For Mg3B2S6 (Pnnm), we search for the share of B replaced by Al that brings the mean nearest-neighbour distance to 2.0332 Å, allowing a deviation of 0.0100 Å. All runs use PBE in VASP 6.6.1. Only the following settings are available for runs: 0, 25, 50, 75 and 100 %.

A first calculation at 75 % yields 2.2445 Å. The value is above the target. With only one run we do not yet know the direction, so we try 50 % and obtain 2.1697 Å.

A straight line through the last two runs reaches the target at about 4 %. The nearest available setting is 0 %, which gives 2.0348 Å. We have reached the target of 2.0332 Å within the tolerance, which ends the search.

For reference, all runs are collected in the following table in the order they were made.

```
share replaced (%)	mean nearest-neighbour distance (Å)
75	2.2445
50	2.1697
0	2.0348
```